## Target minimum direct gap in crystals of three elements

The question is which of 14 crystals of three elements has a minimum direct gap of 1.6 eV, within 0.1 eV. The minimum direct gap is calculated with r2SCAN+D3(BJ) in the unnamed plane-wave code, one candidate after the other.

Below is the formation energy for each candidate. These values come from earlier calculations.

| candidate | structure | formation energy (eV/atom) |
|---|---|---|
| MgGa2Se4 | R-3m | -0.9238 |
| Ga4AsP3 | Cm | -0.4991 |
| GaIn2Se3 | P1 | -0.6639 |
| Th2SeS5 | Pm | -1.8107 |
| SnSeS | P3m1 | -0.5077 |
| MgHg4S5 | I-4m2 | -0.5516 |
| MgAs2O6 | C2/m | -1.6243 |
| MgTiO3 | R3c | -3.2592 |
| WMoS4 | P-6m2 | -1.0332 |
| WMoO4 | Cm | -2.0522 |
| GeSeS | C2/m | -0.2539 |
| Mg2V2O7 | C2/m | -2.7729 |
| InB3N4 | Imm2 | -0.1668 |
| AlAgS2 | P3m1 | -0.9105 |

Among crystals of three elements, a higher formation energy mostly goes with a smaller minimum direct gap. Earlier results show this, and the search uses it. The search begins with Mg2V2O7, which gives 3.1 eV. Above the target, so we move to a higher formation energy. MgAs2O6 has -1.6243 eV/atom and gives 3.6 eV. The result for MgAs2O6 does not follow the rule of thumb. So formation energy does not explain everything. The search continues. As the result exceeds the target, the next candidate should have a higher formation energy. InB3N4, with -0.1668 eV/atom, yields 0.7 eV. A straight line through the last two results points to a formation energy of about -0.6191 eV/atom. So GaIn2Se3, with -0.6639 eV/atom, is next. This gives 1.0 eV. Too low. We pick a candidate with a lower formation energy, WMoS4 (-1.0332 eV/atom). The result is 1.6 eV. The search is complete. This is the crystal it was looking for.